At which share of Na replaced by Li does the mean nearest-neighbour distance of NaCl (rock salt) come to 2.696 Å, within 0.009 Å? Calculations with r2SCAN in VASP answer the question. The data set contains runs at 0, 25, 50 and 75 % only.

At 75 %, the first calculation yields 2.625 Å.

The search opens at the extreme setting, and the result falls short of the target. Settings on one side are all that is left, and the next run, at 50 %, yields 2.693 Å.

The target, 2.696 Å, is reached within the tolerance, and the search stops.